At what biaxial strain in the (110) plane does the mean nearest-neighbour distance of HgTe (zinc blende) reach 2.823 Å, within 0.001 Å? Calculations with PBEsol in the unnamed plane-wave code answer the question. The calculations could be run only at 0, +0.5, +1 and +1.5 %.

We start at 0 %. The result is 2.819 Å.

So far the value is too low. Physics tells us that stretching a crystal usually moves its atoms apart. That points the search toward +0.5 %. The run there gives 2.823 Å.

This result is close enough to the target of 2.823 Å. The search is over after two runs.